The task is to find the biaxial strain in the (010) plane at which the density of GeBiSbTe4 (C2/m) reaches 7.364 g/cm³, within 0.008 g/cm³. We answer this with PBEsol calculations in VASP 6.6.1. Only the settings -1, -0.5, 0, +0.5 and +1 % can be used for runs.

At 0 %, the first calculation gives 7.322 g/cm³.

The next run uses -0.5 %. It was chosen because the value so far is too low and because stretching a crystal usually lowers its density. The result is 7.363 g/cm³.

That is close enough to 7.364 g/cm³ to fall within the tolerance, and the search stops after two runs.